## Target mean nearest-neighbour distance across crystals that contain rhenium

The aim is to find, among 15 crystals that contain rhenium, one with a mean nearest-neighbour distance of 2.10 Å, within 0.03 Å. Candidates are calculated one by one with PBE in VASP 6.6.1. For guidance, the mean atomic mass of each candidate is given here.

```
candidate,mean atomic mass (u)
ZnNi2Re (Pmmm),92.2
Co2ReWO8 (P2),51.3
ReBC (P6_3mc),69.7
Mn5Pt2Re (P4/mmm),106.4
Re3MoO12 (Im-3m),52.9
ReWP4 (Cm),82.3
TaNbRe2 (P2/m),161.6
Sr2NiReO6 (Fm-3m),51.6
AgReS4 (Fd-3m),70.4
Sr2ZnReO6 (Fm-3m),52.3
ReMoSbS2 (Pm),93.6
YOs2ReSi2 (Cmmm),118.6
Re2MoO9 (P4/mmm),51.0
HfReTe2S2 (Imm2),114.0
FeNiPtRe (Pmmm),124.0
```

Among crystals that contain rhenium, earlier results link a higher mean atomic mass to a larger mean nearest-neighbour distance in most cases. The search uses this. The first candidate is TaNbRe2, with a mean nearest-neighbour distance of 2.75 Å. Above the target. Next is ReMoSbS2, whose mean atomic mass is lower at 93.6 u, giving 2.44 Å. Since the result lies above the target, Sr2ZnReO6 comes next, with a lower mean atomic mass of 52.3 u. Its value is 2.13 Å. This crystal fits the target, and no further candidates are needed.